# Search over share of Se replaced by S for a target volume per atom in Zn2Hg4Te3Se3 (Pm)

For Zn2Hg4Te3Se3 (Pm), the share of Se replaced by S is adjusted until the volume per atom comes to 27.3 Å³, within 0.1 Å³. The volume per atom is calculated with PET-OMAD-S in UPET 0.3.1. Runs are available only at 0, 33.3, 66.7 and 100 %.

At 66.7 %, the first run gives 28.0 Å³. The value is above the target. The direction is not yet known. A second run at 33.3 % gives 28.7 Å³.

The direction was wrong. At 100 %, on the other side, the result is 27.3 Å³. The search finished after three runs. The last result is within the tolerance.